# Selecting from crystals that contain strontium by mean nearest-neighbour distance

Exercise: search 12 crystals that contain strontium for a mean nearest-neighbour distance of 2.2659 Å. The tolerance is 0.0500 Å. We calculate one candidate at a time with WC in SIESTA.

We already have the mean atomic mass for each crystal. It is shown in the table.

| candidate | structure | mean atomic mass (u) |
|---|---|---|
| KSrNb2O6 | P4/mmm | 40.9 |
| SrBi | Cmcm | 148.3 |
| SrO | NiAs type | 51.8 |
| SrCd2S3 | Cmmm | 68.1 |
| Sr2TiO4 | I4/mmm | 41.0 |
| Sr2ScNbO6 | Amm2 | 40.9 |
| BaSrZr2O6 | I-42m | 50.3 |
| BaSrZrTiO6 | Pmmm | 46.0 |
| SrPb3 | Cu3Au type | 177.3 |
| Sr3P2O8 | R-3m | 34.8 |
| Sr3SnO | Pm-3m | 79.5 |
| SrZrO3 | cubic perovskite | 45.4 |

Among crystals that contain strontium, a higher mean atomic mass mostly goes with a larger mean nearest-neighbour distance. This is known from earlier results. It helps us choose the next candidate.

First we take SrPb3. Its mean nearest-neighbour distance is 3.5198 Å.

This is too high. So we choose a crystal with a lower mean atomic mass: SrCd2S3, with 68.1 u. It gives 2.6240 Å.

That value is too high. A lower mean atomic mass should help, so we try Sr3P2O8 (34.8 u). The result is 1.7688 Å.

From the last two points, a straight line predicts a mean atomic mass of roughly 54.2 u. The nearest remaining crystal is SrO, with 51.8 u. It yields 2.5479 Å.

A straight line through the last two results puts the target at a mean atomic mass of about 45.6 u. Of the remaining crystals, SrZrO3 comes nearest, with 45.4 u. It gives 2.2389 Å.

That is close enough to 2.2659 Å. This crystal is our answer.